Using PBEsol in GPAW, we calculate the minimum optical phonon frequency of 13 crystals of space group I-42d one at a time until one comes to 25 cm⁻¹, within 2 cm⁻¹.

The table below lists the known mean atomic mass of each candidate.

```
candidate  mean atomic mass (u)
LiGaSe2                    58.7
AgInTe2                   119.5
MgGeN2                     31.2
Hg2SeS                    128.1
CdSiBi2                   139.6
ZnSnAs2                    83.5
SrSiAs2                    66.4
SiGe2Sn                    73.0
Al2GeSe                    51.4
GaCuS2                     49.3
AlAuTe2                   119.8
GaCuSe2                    72.8
CdSiAs2                    72.6
```

Among crystals of space group I-42d, a higher mean atomic mass has mostly gone together with a lower minimum optical phonon frequency in earlier results. This helps us decide which candidate to try. Our first choice is GaCuSe2. Its minimum optical phonon frequency is 62 cm⁻¹. To bring the result down, we choose ZnSnAs2, whose mean atomic mass is higher at 83.5 u. The calculation gives 59 cm⁻¹. That is too high, so next comes a crystal with a higher mean atomic mass: AgInTe2, whose mean atomic mass is 119.5 u. It gives 32 cm⁻¹. The straight line through the last two results meets the target at a mean atomic mass of about 128.8 u, so Hg2SeS, with 128.1 u, comes next. It gives 21 cm⁻¹. A straight line through the last two results puts the target at a mean atomic mass of about 125.0 u. Of the candidates left, AlAuTe2 comes nearest (119.8 u), and it gives 24 cm⁻¹. This is the crystal we were looking for, and the search ends here.